To find which of 11 crystals of space group Amm2 has a density within 0.2 g/cm³ of 4.5 g/cm³, I calculated the candidates in turn with r2SCAN, using VASP.

Here are the candidates with their mean atomic mass, which I had beforehand:

\begin{tabular}{lr}
\hline
candidate & mean atomic mass (u) \\
\hline
Mg6GaCu & 34.9 \\
AlIn3As4 & 83.9 \\
CsAg2IBrCl & 98.5 \\
ZrTiAl4O10 & 25.4 \\
ZrNbAg2 & 100.0 \\
Sc2AlGaAs4 & 60.8 \\
AlGaIn2AsP3 & 61.8 \\
Ba3PbO4 & 85.4 \\
TiAl2CoNi2 & 46.4 \\
Si15Ge & 30.9 \\
B8SbAsP6 & 29.3 \\
\hline
\end{tabular}

From what we already know about crystals of space group Amm2, a higher density usually comes with a higher mean atomic mass. That guided the next pick.

I began with ZrTiAl4O10 and found a density of 4.0 g/cm³. Too low. Next I took Mg6GaCu, whose mean atomic mass is higher (34.9 u), and got 3.0 g/cm³. The result for Mg6GaCu moved away from the target, against the rule of thumb, so the mean atomic mass clearly isn't all that counts. I carried on with the search. As the last result was too low, the search moved to a higher mean atomic mass and took Sc2AlGaAs4 (60.8 u), giving 3.9 g/cm³. From a linear estimate based on the last two results, the target should be near a mean atomic mass of 78.1 u. The closest remaining candidate is AlIn3As4, at 83.9 u, which gave 5.2 g/cm³. That was too high. I tried AlGaIn2AsP3 next, with a mean atomic mass of 61.8 u, which is lower, and found 4.4 g/cm³. So this is the crystal I was looking for, and I stopped after five runs.